# A target ionisation energy among films that contain antimony

Task: find, among 16 films that contain antimony, a crystal whose ionisation energy is 5.503 eV (tolerance 0.090 eV). Method: HSE06@PBE, program: GPAW, one candidate per run. Before these calculations, the structures were relaxed with PBE. From earlier calculations, the band gap of every candidate is known. The values are:

| candidate | crystal structure | film | band gap (eV) |
|---|---|---|---|
| AlInSbAs(110) | P222_1 | 13.1 Å | 1.3 |
| ZnSb(001) | Pbca | 12.3 Å | 0.7 |
| In5Sb3P2(110) | – | 12 Å, P at the surface | 0.6 |
| BaCdSbF(100) | P4/nmm | 7.0 Å | 0.9 |
| AlGaSbP(11-20) | R3m | 6.2 Å | 0.7 |
| Ga5SbP4(100) | Imm2 | 6.0 Å | 1.0 |
| In3SbAs2(110) | – | 13 Å, Sb at the surface | 0.7 |
| PbSbAsO6(11-20) | P312 | 10.4 Å | 3.8 |
| Ba2AgSb(110) | Heusler | 14.8 Å | 0.6 |
| KMgSb(100) | P4/nmm | 9.7 Å | 1.5 |
| AgSbTeSe(11-20) | P3m1 | 8.5 Å | 1.4 |
| Al4SbAs3(010) | Cm | 8.3 Å | 1.7 |
| Ga5Bi2Sb3(110) | – | 11 Å, Bi at the surface | 0.8 |
| BiSb2I2Br(100) | P2_1 | 8.7 Å | 1.8 |
| Al2SbAs(11-20) | R3m | 10.6 Å | 1.1 |
| AlGaBiSb(11-20) | – | 9 Å, Bi at the surface | 1.0 |

Earlier results for films that contain antimony show that those with a larger band gap mostly have a higher ionisation energy. This guides the choice of the next candidate.

1. The search begins with Ba2AgSb(110), which gives 3.080 eV.
2. Too low, so a larger band gap is chosen: Al4SbAs3(010), at 1.7 eV. Result: 5.570 eV.

Al4SbAs3(010) meets the target with 5.570 eV, after two runs.